Which of 10 crystals of space group P3m1 has an effective electron mass of 0.384 mₑ, within 0.010 mₑ? Candidates are calculated one at a time with LDA in SIESTA.

The band gap of each candidate is known from earlier calculations. The values are listed below.

```json
[
  {"candidate": "BeHgS2", "band gap (eV)": 0.652},
  {"candidate": "LiInS2", "band gap (eV)": 0.611},
  {"candidate": "MgZnHgS3", "band gap (eV)": 1.001},
  {"candidate": "Cu5AuCl6", "band gap (eV)": 0.370},
  {"candidate": "YScGaN3", "band gap (eV)": 0.663},
  {"candidate": "Al2GaP3", "band gap (eV)": 1.499},
  {"candidate": "CaMg2BiAs", "band gap (eV)": 0.612},
  {"candidate": "Ag2ICl", "band gap (eV)": 0.835},
  {"candidate": "Mg4SiSnO8", "band gap (eV)": 2.976},
  {"candidate": "ScAlGaN3", "band gap (eV)": 1.240}
]
```

The choice of candidates is guided by earlier results for crystals of space group P3m1. In these, the effective electron mass is mostly larger when the band gap is larger.

Starting with Mg4SiSnO8, the result is 0.420 mₑ. The result is above the target. A smaller band gap is chosen next: Al2GaP3, with 1.499 eV, which gives 0.385 mₑ. This crystal meets the target within the tolerance. The search is complete.